At which biaxial strain in the (0001) plane would the band gap of AlGa2N3 (P3m1) come to 2.180 eV, within 0.060 eV? We answered this with LDA+SOC runs in GPAW 26.7.0. Before these calculations, the crystal structures were relaxed with PBEsol. The search was limited to the settings for which runs were possible, namely 0, +1.5, +3 and +4.5 %.

The first run, at +3 %, gave 2.033 eV.
As the value was too low and the direction unclear, we made a second run at 0 %. The result was 2.490 eV.
From a straight line through the last two points, the target lay at about +2.0 %. The run at +1.5 %, the nearest setting, gave 2.317 eV.
The target of 2.180 eV fell between the results of two adjacent settings, +1.5 % and +3 %. Neither was within the tolerance, so the search found no setting. The closest result, 2.317 eV, came from +1.5 %. A linear estimate placed the target near +2.2 %.